**Locating a crystal of required volume per atom among crystals of space group P4/mmm**

Which of 13 crystals of space group P4/mmm has a volume per atom of 8.1 Å³, within 1.0 Å³? The volume per atom is calculated with PBE in the unnamed code, one candidate at a time. For all candidates the mean atomic mass is known in advance:

```
candidate  mean atomic mass (u)
ScB3S                     21.89
PtGe                     133.86
B                         10.81
RbHg                     143.03
Be3Al5                    20.24
Be3CdS2                   33.93
CsGaB                     71.15
Na2H                      15.66
Bi4C                     169.59
WS3                       70.00
AlO5                      17.83
Rh5Ir                    117.80
TiCo                      53.40
```

Among crystals of space group P4/mmm, earlier results show a common trend: the higher the mean atomic mass, the larger the volume per atom, in most cases. This trend directs the search.

The first candidate is WS3. Its volume per atom comes out as 14.6 Å³.

The last value is too high. Choosing a lower mean atomic mass leads to TiCo, with a mean atomic mass of 53.40 u, which gives 13.1 Å³.

This is too high, so a crystal with a lower mean atomic mass is taken next: Be3CdS2, with 33.93 u. It gives 17.8 Å³.

Against the rule of thumb, Be3CdS2 lies further from the target than the previous candidate. Factors other than the mean atomic mass also play a part. The search continues. A candidate with a lower mean atomic mass should bring the value down. The next one is B, whose mean atomic mass is 10.81 u, and it gives 8.5 Å³.

This matches the target of 8.1 Å³ within the tolerance. The crystal sought has been found.